Searching crystals of space group R3m for a given minimum optical phonon frequency

Which of 10 crystals of space group R3m has a minimum optical phonon frequency of 43.1 cm⁻¹, within 3.0 cm⁻¹? We calculate the minimum optical phonon frequency with PBE in CP2K 2026.2, one candidate at a time. Earlier calculations give the volume per atom of each candidate, as the following table lists.

| candidate | volume per atom (Å³) |
|---|---|
| SrHfO3 | 14.02 |
| HgZnTe2 | 33.41 |
| TaGaC2 | 13.64 |
| Si3Sn | 24.17 |
| Al2SbP | 25.40 |
| CrAgS2 | 18.51 |
| CrAgTe2 | 27.08 |
| Hg4Te3Se | 35.69 |
| LiInTe2 | 33.82 |
| CdPbSe2 | 35.11 |

The choice of the next candidate follows a trend seen in earlier results for crystals of space group R3m: a larger volume per atom mostly comes with a lower minimum optical phonon frequency.

1. The search starts with CdPbSe2. Its minimum optical phonon frequency is 16.6 cm⁻¹.
2. We are below the target and move to CrAgTe2, whose volume per atom of 27.08 Å³ is smaller. This gives 52.3 cm⁻¹.
3. This result is too high, so we turn to a crystal with a larger volume per atom: HgZnTe2, whose volume per atom is 33.41 Å³. It gives 28.9 cm⁻¹.

After three runs, the search ends without a match. The results so far, together with the rule that guides the search, place the wanted crystal at a volume per atom between 27.08 Å³ and 33.41 Å³, but none of the untried candidates falls in that range. The closest result belongs to CrAgTe2, at 52.3 cm⁻¹.